### Screening crystals of space group Cm that contain phosphorus for a given band gap

This section searches 14 crystals of space group Cm that contain phosphorus for a band gap of 1.998 eV, with a tolerance of 0.050 eV. The band gap of each candidate is computed in turn with GPAW at the HSE06@PBE level. All structures used here had previously been relaxed with PBEsol.

Known values of mean atomic mass for each candidate are given in the table.

```
candidate,mean atomic mass (u)
AlGa5As2P4,54
As2PN5,31
Al2Ga3InP6,47
AlIn4As2P3,73
YAl2Ga2InP6,49
Al2AsP,40
AlB3PN3,17
Al3Ga3As2P4,47
Al2Ga4AsP5,47
Ga5InAsP5,58
GaIn3As2P2,78
Ga6P5N,49
Al3Ga2AsP4,42
Ga4As3P,67
```

The choice was guided by earlier results for crystals of space group Cm that contain phosphorus, in which a higher mean atomic mass mostly comes with a smaller band gap.

For the first candidate, AlIn4As2P3, the result is 1.315 eV.

The value is below the target, and Ga5InAsP5, with a lower mean atomic mass of 58 u, is tried next. It gives 1.167 eV.

For Ga5InAsP5, the result moved away from the target despite the rule of thumb. This indicates that mean atomic mass alone is not decisive. Since the value is too low, the next candidate should have a lower mean atomic mass. Al2AsP (40 u) is chosen and gives 2.121 eV.

A straight line through the last two results puts the target at a mean atomic mass of about 42 u. Of the crystals left, Al3Ga2AsP4 comes nearest, at 42 u, and gives 2.213 eV.

The value for Al3Ga2AsP4 is further from the target than expected from its mean atomic mass, which shows that mean atomic mass is not all that counts. Because the result is too high, Al3Ga3As2P4 is calculated next, as its mean atomic mass of 47 u is higher. It gives 2.054 eV.

Too high a value calls for a higher mean atomic mass. The next candidate, YAl2Ga2InP6 with 49 u, gives 2.007 eV.

With this result the search is complete: this crystal is the one required.